I want the biaxial strain in the (001) plane at which LaAlO3 (cubic perovskite) has an in-plane stress of -5.083 GPa, to within 0.700 GPa. The runs are PBEsol calculations in Quantum ESPRESSO. I can only run the calculations at -1.5, -0.75, +0.75 and +1.5 %.

Starting point: +0.75 %, giving 2.868 GPa.

More stretching needs more tensile stress. With the current value too high, that points me to -0.75 %, and the run there gives -3.076 GPa.

Drawing a straight line through the last two results, I expect the target near -1.26 %. I run the closest setting, -1.5 %, and get -6.429 GPa.

Between -1.5 % and -0.75 % there is no further setting to try. Their results bracket -5.083 GPa, but neither falls within the tolerance. I note -1.5 % as the closest, with -6.429 GPa, and a linear estimate of about -1.20 % for where -5.083 GPa would be reached.